## Finding a suitable volume per atom among crystals of three elements

Here the question is which of 11 crystals of three elements reaches a volume per atom of 9.378 Å³, within 0.600 Å³. The candidates are calculated with r2SCAN+D3(BJ) in VASP 6.6.1, one at a time. The following table lists the candidates together with their mean atomic mass, which is already known.

| candidate | mean atomic mass (u) |
|---|---|
| BiSbTe3 (P2/m) | 143 |
| MgSiAs2 (I-42d) | 51 |
| Mo2Se3S (Pmn2_1) | 77 |
| NbTeS (P-6m2) | 84 |
| Al2CuO4 (spinel) | 26 |
| ZnGeO3 (R3m) | 37 |
| Pt8TeSe7 (R3m) | 140 |
| Mg2ZnAs2 (I4/mmm) | 53 |
| In2AsP (P-4m2) | 84 |
| LiBeAs (P4/nmm) | 30 |
| HfSn2S6 (P-3m1) | 68 |

The choice is guided by earlier results for crystals of three elements. In these, a higher mean atomic mass mostly comes with a larger volume per atom. Our first choice is Pt8TeSe7, and its volume per atom turns out to be 19.983 Å³. This is above the target. A lower mean atomic mass should help. NbTeS has a mean atomic mass of 84 u, and its result is 22.740 Å³. With NbTeS, the value moved away from the target rather than towards it. The mean atomic mass alone does not decide the outcome, so the search goes on. As the value is too high, I went on to Al2CuO4, whose mean atomic mass of 26 u is lower. The calculation gives 9.304 Å³. Since the result lies within the tolerance of the target, this is the crystal we were searching for.